## The electron affinity of CdSe (zinc blende) as a function of thickness of a film with (110) faces

At which thickness of a film with (110) faces does the electron affinity of CdSe (zinc blende) come to 4.473 eV, within 0.020 eV? We answer this with PBE calculations in VASP. Runs are available at 6.6, 8.7, 10.9 and 13.1 Å and at no other setting.

Our first run uses 6.6 Å and returns 4.184 eV.

Because the first run sits at an extreme setting and falls short of the target, every remaining candidate lies on one side of it. The next run uses 10.9 Å and yields 4.461 eV. With this the search reaches 4.473 eV within the tolerance and stops.